Among 11 crystals that contain carbon, we seek a mean nearest-neighbour distance of 1.697 Å, allowing a deviation of 0.020 Å. Calculations with PBEsol in GPAW 26.7.0 proceed one candidate at a time.

For every candidate the mean atomic mass is already known. The table gives it.

| candidate | mean atomic mass (u) |
|---|---|
| TiTa2C3 (Immm) | 74 |
| NbSiC2 (P6_3mc) | 36 |
| Ti4AlCdC2 (P-6m2) | 44 |
| GeCO4 (F-43m) | 25 |
| NbWMoC3 (P3m1) | 68 |
| Nb5SiC6 (P31m) | 47 |
| Si6GeC3 (Cm) | 28 |
| TaGaGeC (R3m) | 84 |
| Hf4TiC5 (Immm) | 82 |
| Na4PC4N3 (Fmm2) | 18 |
| Mo6C5 (C2/m) | 58 |

Within crystals that contain carbon, a crystal with a higher mean atomic mass mostly also has a larger mean nearest-neighbour distance, according to earlier results. The choice of the next candidate rests on this.

The search starts with TaGaGeC. Its mean nearest-neighbour distance is 2.099 Å.

The value lies above the target. We therefore choose Nb5SiC6, with a lower mean atomic mass of 47 u, and obtain 2.027 Å.

We are above the target and move to Na4PC4N3, whose mean atomic mass of 18 u is lower. This gives 1.697 Å.

With this crystal the search reaches its goal. It takes three runs in all.